**FeAs (Pnma): adjusting biaxial strain in the (100) plane to obtain a required in-plane stress**

For FeAs (Pnma), the question is which biaxial strain in the (100) plane yields an in-plane stress of −4.5 GPa, within 0.4 GPa. The answer is sought through PBEsol calculations performed with VASP. The runs were restricted to -1.5, -0.75, +0.75 and +1.5 %, and no other settings can be evaluated.

At +1.5 %, the initial calculation yields 3.9 GPa. At this stage the result is too high. It is known that more stretching needs more tensile stress. The search therefore moves to +0.75 %, where the value is 2.0 GPa.

On a linear estimate from the last two runs, about −1.82 % is required. The run at −1.5 %, closest to this, gives −4.4 GPa. This meets the target within the tolerance. The search concludes after three runs.